**Picking a crystal from films that contain antimony by its ionisation energy**

Which of these 12 films that contain antimony has an ionisation energy of 4.755 eV, within 0.020 eV? I calculated the ionisation energy with PBEsol in GPAW 26.7.0, one candidate at a time. Earlier calculations already give the band gap for all candidates. Here they are:

| candidate | crystal structure | film | band gap (eV) |
|---|---|---|---|
| BaSbBr(010) | Fdd2 | 7.7 Å | 0.250 |
| Ge2BiSbTe5(010) | Cm | 6.0 Å | 0.631 |
| GaInSbAs(11-20) | R3m | 10.8 Å | 0.555 |
| GaAlSb2(100) | P-4m2 | 19.6 Å | 0.555 |
| In3SbAs2(11-20) | P3m1 | 6.6 Å | 0.286 |
| In3Sb2As(100) | I-4m2 | 4.5 Å | 0.863 |
| AlGa3Sb4(010) | Cm | 4.3 Å | 1.046 |
| Al2GaInSb4(010) | Cm | 8.8 Å | 0.666 |
| MgZrSb2(11-20) | R-3m | 4.0 Å | 0.885 |
| NaLiSb2Se4(010) | Cm | 14.3 Å | 0.328 |
| LiSbBr2F2(100) | Pmn2_1 | 7.8 Å | 3.110 |
| In3Sb2P(010) | Imm2 | 6.7 Å | 0.261 |

For films that contain antimony, earlier results point to a pattern: a larger band gap usually comes with a higher ionisation energy. That is what I went by here.

For GaInSbAs(11-20), the first one I calculated, the ionisation energy is 4.712 eV.

Since the result is below the target, I picked Ge2BiSbTe5(010), with a larger band gap of 0.631 eV. Its result is 4.508 eV.

Ge2BiSbTe5(010) did not follow the rule of thumb and moved away from the target, so band gap alone does not decide it. The search goes on. To bring the value up I chose In3Sb2As(100), with a larger band gap (0.863 eV). It gives 4.818 eV.

That is too high, so next is a crystal with a smaller band gap: Al2GaInSb4(010), with 0.666 eV. It gives 4.760 eV.

That is close enough to 4.755 eV, so the search ends with this crystal.